Finding the pressure that gives CuAgCl2 (P3m1) the minimum direct gap I want

The question is at which pressure the minimum direct gap of CuAgCl2 (P3m1) reaches 2.06 eV, within 0.01 eV, and GLLB-SC calculations in GPAW are used to find it. The geometries used here come from an earlier relaxation with PBE. The choice is restricted to 0, 2, 4 and 6 GPa, since those are the only settings at which runs can be made.

The search begins at 2 GPa, which gives 2.14 eV. That is higher than wanted. To find out in which direction to move, a second run was done at 0 GPa, with the result 2.21 eV. Drawing a straight line through the two most recent points puts the target near 4.3 GPa, so the next run is at 4 GPa, the closest setting available, and it yields 2.06 eV. This is close enough to the target of 2.06 eV, and the search ends after three runs.